### Finding the strain along [0001] under uniaxial stress at which RbBe2BO3F2 (R32) has the band gap we want

Which strain along [0001] under uniaxial stress brings the band gap of RbBe2BO3F2 (R32) to 8.07 eV? We accept anything within 0.01 eV. To find out, we run HSE06@PBE in GPAW. Before these calculations, the crystal structures had been relaxed. The method for that was PBEsol. Nothing between the listed points is computed. The available settings are -3, -2, -1 and 0 %.

The first run is at 0 %. It gives 7.90 eV. At the extreme setting used first, the computed value is too low. The remaining settings lie on a single side, and -1 % is taken next. It gives 7.96 eV. From a straight line through the last two runs, the target sits at roughly -2.8 %. Running at -3 %, the closest option, gives 8.09 eV. We have bracketed it. The target falls between -3 % and -1 %. The next run is at -2 %, giving 8.03 eV. The target 8.07 eV lies between the results for -3 % and -2 %. These two are neighbours among the settings. Neither result is within the tolerance. The closest is -3 %, with 8.09 eV. A straight line between the two results reaches the target at about -2.7 %.